For TiCl4 (P2/c), I want to know at which share of Cl replaced by Br the volume per atom equals 26.408 Å³ to within 0.200 Å³. I run SIESTA with vdW-DF-cx at a series of settings to find out. My runs are restricted to 0, 37.5, 50, 75 and 100 %.

At 0 % I get 24.658 Å³. First run: extreme setting, value too low. Remaining settings lie on one side. Run at 37.5 % gives 26.524 Å³.

This meets the target within the tolerance, so I concluded the search after two runs. The runs, interpolated, give about 35.2 % as the setting for exactly 26.408 Å³.